# Locating the biaxial strain in the (0001) plane at which NbMnSi (P-62m) reaches a target density

Target: a density of 7.10 g/cm³ for NbMnSi (P-62m), within 0.02 g/cm³. Variable: biaxial strain in the (0001) plane. Method: PET-OMat-S in UPET 0.3.1. The available settings are limited to -3, -1.5, 0, +1.5 and +3 %.

At -1.5 % the result is 6.99 g/cm³. Stretching a crystal usually lowers its density. With the value too low, the next run uses -3 % and gives 7.09 g/cm³. This meets the target of 7.10 g/cm³ within tolerance, so no further runs are needed.